### Finding the pressure that gives NbMnP2 (P-3m1) the wanted lattice parameter a

This part looks for the pressure that gives NbMnP2 (P-3m1) a lattice parameter a of 3.3050 Å, within 0.0020 Å. All runs use PBE in GPAW 26.7.0. Calculations are only available at the following settings: 0, 1.5, 3 and 4.5 GPa.

Our first run is at 0 GPa and gives 3.3190 Å. The value so far is too high. Since pressure usually shortens the lattice parameters, the next setting to try is 1.5 GPa, which gave 3.3037 Å. This is close enough to the target of 3.3050 Å, and the search ends after two runs. An interpolation between the runs suggests that exactly 3.3050 Å corresponds to about 1.37 GPa.